**A worked search: ionisation energy across films with (11-20) faces that contain tellurium**

Which of 13 films with (11-20) faces that contain tellurium has an ionisation energy of 4.62 eV, to within 0.03 eV? We calculate the ionisation energy for one candidate at a time, using LDA in CP2K. Here is the band gap of each candidate, as found in earlier calculations.

```
candidate          crystal structure                     film  band gap (eV)
Ge3Sn2Te5(11-20)                   –  10 Å, Sn at the surface            0.3
Cd2HgTe2Se(11-20)               P3m1                    6.7 Å            1.3
GePbTe2(11-20)                     –   8 Å, Pb at the surface            0.5
GeSnTe2(11-20)                     –   8 Å, Sn at the surface            0.2
HgZnTe2(11-20)                   R3m                    6.7 Å            1.2
CdGeTe2(11-20)                     –   8 Å, Cd at the surface            0.6
GeSnTeS(11-20)                   R3m                    8.3 Å            0.7
GeSnTeSe(11-20)                  R3m                    4.2 Å            0.8
SnPbTeS(11-20)                   R3m                    6.5 Å            0.3
GeTe(11-20)                        –  10 Å, Ge at the surface            0.6
Ge2SnTe2Se(11-20)               P3m1                    8.4 Å            0.6
Cd2TeSe(11-20)                   R3m                    8.9 Å            1.3
Hg2TeS(11-20)                    R3m                    6.6 Å            0.8
```

Earlier results for films with (11-20) faces that contain tellurium show that those with a larger band gap mostly have a higher ionisation energy. We use this to guide our choice. The search starts with Hg2TeS(11-20), for which we obtain 5.30 eV. Since the value is too high, we look for a smaller band gap. GeSnTe2(11-20) has 0.2 eV, and its result is 4.47 eV. Since the value is too low, we look for a larger band gap. Ge3Sn2Te5(11-20) has 0.3 eV, and its result is 4.62 eV. The result is near enough to 4.62 eV, and this crystal is the one we wanted.